Finding the right number of layers for a chosen band gap in InS (C2/m)

At which number of layers does the band gap of InS (C2/m) reach 1.618 eV, within 0.030 eV? Calculations with LDA in CP2K 2026.2 can answer this. The crystal structures were relaxed beforehand with a different method, PBE+D3(BJ). Runs were possible at a fixed set of settings only. These were 1, 2, 3 and 5 layers.

The search begins at 5 layers, with a result of 1.183 eV. The search began at an extreme setting. The result came out too low. Only settings on one side can raise it, so 3 layers is next. The new value is 1.635 eV. This is close enough to the target of 1.618 eV. The search stops after two runs.